Out of 11 crystals that contain cobalt, which one has a quasiparticle mass enhancement of 2.2 within 0.1? Candidates are calculated one at a time with PBEsol+DMFT in w2dynamics to answer this. These calculations start from structures that had already been relaxed with r2SCAN. The calculations assume a paramagnet at 600 K.

Here are the values of maximum instantaneous d-shell moment for the candidates, all from earlier calculations:

| candidate | max. instantaneous moment of a d shell (μB) |
|---|---|
| AlCo2AgTe4 (I-42m) | 1.687 |
| Al2Co (antifluorite) | 1.305 |
| Co2B (Pnma) | 1.495 |
| AlCoGe (Imma) | 1.329 |
| Al3CoNi2 (P-3m1) | 1.333 |
| Co3CuPd4O8 (R-3m) | 1.824 |
| HfVCo2 (P4/mmm) | 2.189 |
| V3GaCo4 (I4/mmm) | 1.938 |
| CoSn (NiAs type) | 1.390 |
| TiCoN2 (P3m1) | 1.703 |
| In8CoCuPd2 (I4/mmm) | 1.405 |

The choice of candidates is guided by earlier results for crystals that contain cobalt, in which a larger maximum instantaneous d-shell moment has mostly gone together with a larger quasiparticle mass enhancement.

For the first candidate, CoSn, the calculated quasiparticle mass enhancement is 1.5. As the result lies below the target, the search continues with Co3CuPd4O8, where the maximum instantaneous d-shell moment is larger at 1.824 μB, and obtains 1.4. This is a step away from the target for Co3CuPd4O8, which the rule of thumb did not predict, so the maximum instantaneous d-shell moment is not the whole story. The search continues with the remaining candidates. Being too low, this calls for a candidate with a maximum instantaneous d-shell moment that is larger. HfVCo2, at 2.189 μB, gives 2.3. This is the one we were after, which ends the search after three runs.